# Matching a target band gap among crystals of three elements

To find which of 15 crystals of three elements came to a band gap of 1.742 eV, within 0.200 eV, candidates were calculated singly in VASP 6.6.1 with G0W0@PBEsol. The calculations used structures previously relaxed with PBEsol.

Each candidate's mean atomic mass had been known before the search and is given here.

```
candidate     structure  mean atomic mass (u)
Zn3CdO4           P-43m                    47
ZrSiO4            P-4m2                    31
Al2GaP3           I-4m2                    36
NbVO5                Pm                    32
ScAgSe2           P-3m1                    78
HfSn2O6          I4/mmm                    57
GaInN2             R-3m                    53
CuBS2             I-42d                    35
ZrCoBi     half-Heusler                   120
Si4SnC5            P3m1                    29
AlInP2             P3m1                    51
Si2SnO6              C2                    30
KYS2               R-3m                    48
AlGaO3              R3c                    29
TiGeO4            I-4m2                    31
```

Earlier results for crystals of three elements showed that those with a higher mean atomic mass mostly had a smaller band gap, and this guided the choice of candidates.

The first candidate was TiGeO4, whose band gap came out as 4.410 eV. The value lay above the target, so ScAgSe2, with a higher mean atomic mass (78 u), followed. It gave 1.403 eV. The value lay below the target, so HfSn2O6, with a lower mean atomic mass (57 u), followed. It gave 1.748 eV. This was the crystal sought, and the search ended after three runs.